We search among 10 crystals of two elements for one whose mean nearest-neighbour distance equals 2.0095 Å to within 0.0300 Å. Each candidate is calculated in turn, using LDA in the unnamed code.

We already have the mean atomic mass for all candidates, and it is listed below.

```
candidate	structure	mean atomic mass (u)
ScRh	CsCl type	74
SiO2	P3_221	20
CeO2	fluorite	57
YN	rock salt	51
TaC	NiAs type	96
InP	zinc blende	73
AlFe7	I4/mmm	52
MoN	P6_3mc	55
Al2S3	R-3	30
TiPd	Pmma	77
```

In earlier results for crystals of two elements, a higher mean atomic mass has mostly been accompanied by a larger mean nearest-neighbour distance. We use this trend to decide which of the candidates to examine.

The search begins with ScRh, which yields 2.7308 Å. That result is too high, so a crystal with a lower mean atomic mass comes next: SiO2, whose mean atomic mass is 20 u. It gives 1.6080 Å. A linear estimate from the last two results places the target at a mean atomic mass of roughly 39 u. Among those left, Al2S3, with 30 u, is nearest, and its result is 2.3612 Å. At this point the search comes to an end without finding the crystal it was after. Both the guiding rule and the earlier results indicate a mean atomic mass between 20 u and 30 u, but among the candidates not yet tried there is none whose mean atomic mass lies between these bounds. The closest of the computed values was that of Al2S3, namely 2.3612 Å.